The mean nearest-neighbour distance of AgAuB2C2 (P-3m1) as a function of biaxial strain in the (0001) plane

The aim is the biaxial strain in the (0001) plane that brings the mean nearest-neighbour distance of AgAuB2C2 (P-3m1) to 1.939 Å within 0.002 Å. The calculations use rev-vdW-DF2 in VASP. Calculations are available only at -3, -2, -1 and 0 %.

We begin at 0 %, which gives 1.969 Å.

The value so far is too high. Since stretching a crystal usually moves its atoms apart, the next run used -1 %, which gave 1.954 Å.

Drawing a straight line through the last two results gives about -2.0 % for the target. At -2 %, the nearest setting available, the result is 1.939 Å.

The target of 1.939 Å is thus met within the tolerance, and the search stops here.